## Screening of crystals that contain germanium for a target formation energy

The aim was to identify, among 14 crystals that contain germanium, a crystal whose formation energy equals −2.35 eV/atom to within 0.10 eV/atom. Calculations at the SevenNet-0 level were run with SevenNet for one candidate at a time. The mean nearest-neighbour distance of each candidate is known from earlier calculations and is listed below.

```
candidate          mean nearest-neighbour distance (Å)
Ba2Si3Ge (C222_1)                                 2.72
Ni2SiGe (P2_1)                                    2.39
Nb2GeC (R-3m)                                     2.35
Ge3Sn5 (P-43m)                                    2.73
TiSiGe (F222)                                     2.61
NiPtGe2 (P2_1/m)                                  2.42
HfTiGe2O6 (I4mm)                                  1.97
V2GeSn (R3m)                                      2.43
YScSiGeO7 (P1)                                    1.78
Ge3P2N2 (Pm)                                      2.02
Zr2GeO6 (C222)                                    1.86
Si3GeO8 (R3m)                                     1.62
SiGeN2O (P1)                                      1.71
TaGe2 (P6_222)                                    2.68
```

For crystals that contain germanium, it was found earlier that the formation energy is mostly higher where the mean nearest-neighbour distance is larger. This trend is used in selecting candidates. For TaGe2, calculated first, the result was −0.26 eV/atom. A result above the target was obtained, so HfTiGe2O6 was selected, having a smaller mean nearest-neighbour distance of 1.97 Å. The calculation gave −2.29 eV/atom. The target of −2.35 eV/atom is thus met within the tolerance, and the search is concluded after two runs.